For Al5In2BN8 (P3m1), the pressure is to be found at which the lattice parameter a equals 3.164 Å within 0.002 Å. To this end, a series of calculations is performed in VASP with PBE. Runs were possible at 0, 1.5, 3 and 4.5 GPa only, and the discussion below is confined to these settings.

Beginning at 0 GPa, the first run returns 3.178 Å.

At 3 GPa, the calculation gives 3.159 Å. This setting was selected because the preceding value was too high and because pressure usually shortens the lattice parameters.

The target therefore lies between the results at 0 GPa and 3 GPa, so the next calculation is made at 1.5 GPa, between these two settings. It gives 3.168 Å.

The search ends without a setting that meets the tolerance. The settings 1.5 GPa and 3 GPa are adjacent, and their results enclose the target of 3.164 Å, but both lie outside the permitted deviation. The closest result is that of 1.5 GPa, namely 3.168 Å. Interpolating linearly between the two gives an estimate of about 2.2 GPa.